At which biaxial strain in its plane does the minimum direct gap of WMoSe4 (single layer) reach 1.30 eV, within 0.02 eV? We answer this with GFN1-xTB calculations in tblite. Our setup supports runs at 0, +1, +2 and +3 % only.

Starting at 0 %, the calculation gives 1.64 eV. The first run uses a setting at the end of the available range and gives a value that is too high. Only settings on one side remain, so the next run uses +2 %, which gives 1.40 eV. A linear estimate from the last two runs puts the target near +2.8 %. We run at +3 %, the closest available setting, and obtain 1.29 eV. This lies within the tolerance of the target, so the search ends here.